### Finding the pressure that gave YTiO3 (P3m1) a set lattice parameter a

The question was at which pressure the lattice parameter a of YTiO3 (P3m1) came to 3.466 Å, within 0.003 Å. This was answered by PET-OMat-S calculations in UPET 0.3.1. We could run the calculations at 0, 5, 10 and 20 GPa, and at no other settings.

A first calculation at 0 GPa gave 3.481 Å. Result too high. Because pressure usually shortens the lattice parameters, the search moved to 10 GPa, which returned 3.446 Å. A straight line through the last two runs reached the target at about 4.3 GPa. The nearest available setting was 5 GPa, which gave 3.464 Å. The search ended here, since the result was inside the tolerance. Total: three runs.